## A search over films with (001) faces that contain oxygen for a given electron affinity

The question here is which of 9 films with (001) faces that contain oxygen has an electron affinity of 4.74 eV, within 0.10 eV. The electron affinity is calculated with LAK in VASP 6.6.1, one candidate at a time. These values were computed on structures that had already been relaxed with PBE. The table below lists the band gap for each candidate, taken from earlier calculations.

```
candidate,crystal structure,film,band gap (eV)
TiO2(001),C2/m,19.0 Å,3.01
ZrSnO4(001),I4_1/amd,3.4 Å,0.93
NaBiO2(001),C2/c,9.6 Å,2.35
Ag2SO4(001),Fddd,12.3 Å,1.80
SnO2(001),I4_1/amd,15.6 Å,0.37
GeO2(001),P4_12_12,7.3 Å,2.63
ZnWO4(001),P2/c,10.0 Å,3.65
CdSnO3(001),Pnma,8.3 Å,1.13
LuScO3(001),C2/m,5.9 Å,4.04
```

Earlier results for films with (001) faces that contain oxygen show that those with a larger band gap mostly have a smaller electron affinity, so I used that to guide the choice. The first candidate was NaBiO2(001), with an electron affinity of 2.36 eV. The result lies below the target. The next candidate was SnO2(001), with a smaller band gap of 0.37 eV, and it gave 6.28 eV. The linear estimate from the last two results is a band gap of about 1.15 eV. The remaining candidate nearest to that is CdSnO3(001), at 1.13 eV, and it gave 5.79 eV. The result lies above the target. The next candidate was Ag2SO4(001), with a larger band gap of 1.80 eV, and it gave 4.79 eV. Since that is close enough to 4.74 eV, this crystal is the one the search was meant to find, and the search ends after four runs.